At which pressure does the volume per atom of BaSrPb2S6 (I-42m) come to 26.7 Å³, within 0.1 Å³? I tried to answer this with PET-OMAD-S calculations in UPET 0.3.1. I could only run the calculations at 0, 1, 2 and 3 GPa, so the answer has to come from those settings.

At 0 GPa, the result is 27.9 Å³.

So far the value was too high. It is well established that pressure lowers the volume per atom, so the next setting to try was 2 GPa, and it gave 26.7 Å³.

That result lies within the tolerance, so two runs were all it took.